Sought here is the share of Y replaced by Lu that gives YN (rock salt) a volume per atom of 14.8 Å³ within 0.1 Å³. The values come from PET-MAD-S 1.6 in UPET. At settings other than 0, 25, 50 and 100 %, no runs can be done.

At 25 %, the first run gives 14.4 Å³.

Since the value is too low and a single run cannot tell the direction, 0 % is tried next, giving 14.8 Å³. After two runs, 0 % gives 14.8 Å³, which meets the target of 14.8 Å³.